The task is to pick out, among 10 crystals that contain tin, one with a band gap of 0.67 eV, within 0.05 eV. Each candidate is calculated in turn with LDA in GPAW. These calculations started from structures already relaxed with rev-vdW-DF2. What is known beforehand is the mean atomic mass of each crystal, listed in the table below.

| candidate | structure | mean atomic mass (u) |
|---|---|---|
| Ge2Sn2TeS3 | Pm | 75.81 |
| Ge3SnO4 | Pm | 50.07 |
| WSnSe2S2 | P3m1 | 87.44 |
| CaSnCl4 | P4/nmm | 50.10 |
| SnPb3O4 | I4mm | 100.54 |
| PtSnSe4 | C2/m | 104.95 |
| GeSnS2 | P4mm | 63.86 |
| BaSnCO | P3m1 | 71.01 |
| ZrSnS4 | P-3m1 | 56.36 |
| MgSn3O4 | P4mm | 55.55 |

Among crystals that contain tin, the mean atomic mass and the band gap tend to move in opposite directions in earlier results, so a higher mean atomic mass points to a smaller band gap. This helps decide where to look. The first candidate is MgSn3O4, and its band gap comes out at 1.18 eV. Since the value is above the target, the search moves to a crystal with a higher mean atomic mass, namely BaSnCO (71.01 u), which gives 0.00 eV. Drawing a straight line through the two latest results suggests a mean atomic mass of roughly 62.23 u. The nearest remaining candidate is GeSnS2, at 63.86 u, which yields 0.22 eV. The value lies below the target. A lower mean atomic mass is needed, and ZrSnS4, with 56.36 u, gives 0.69 eV. That is within the tolerance, so this crystal is the one the search was looking for, found after four runs.